At which share of S replaced by Se does the lattice parameter a of PtS2 (single layer) reach 3.6405 Å, within 0.0090 Å? Calculations with PBE in CP2K 2026.2 answer this. Only the settings 0, 37.5, 62.5, 75 and 100 % are available for the runs, so the answer has to be one of these.

A first run is made at 62.5 %, and it gives 3.6803 Å. The first result exceeds the target. A second point is needed to see the direction, so we calculate at 0 % and get 3.5729 Å.

From a straight line through the two latest points, the target should be near 39 %. At 37.5 %, the nearest possible setting, we get 3.6348 Å. This is within the tolerance of the target, so the search ends here.